Find, with r2SCAN in the unnamed plane-wave code, the biaxial strain in its plane that gives Sb2Te2Se (single layer) a minimum optical phonon frequency of 40.6 cm⁻¹ within 0.3 cm⁻¹. Runs are possible only at 0, +1.2, +2.4 and +4.8 %.

At 0 %: 41.9 cm⁻¹.
Since the first run, at an end setting, already gave a value that is too high, only one side is left. Next: +2.4 %, giving 40.4 cm⁻¹.
The target of 40.6 cm⁻¹ is met within the tolerance, and the search stops here.
Exactly 40.6 cm⁻¹ would need about +2.08 %, by interpolation between runs.